The task: find the shear strain between [1-100] and [11-20] at which GaAgO2 (R-3m) has a minimum direct gap of 1.86 eV, give or take 0.01 eV. Calculations with rMS-RPBEl, run in VASP 6.6.1, will answer it. For this question, the allowed settings are 0, +2.25, +4.5 and +6.75 %. A run at any other setting is not possible.

As a first run, we take 0 %. This gives 1.89 eV. Because we started at an extreme setting and the result was too high, there is only one direction left to go. Next comes +4.5 %, which gives 1.82 eV. A straight line through the last two runs reaches the target at about +1.9 %. The nearest available setting is +2.25 %, which gives 1.86 eV. We are now within the tolerance, which ends the search after three runs.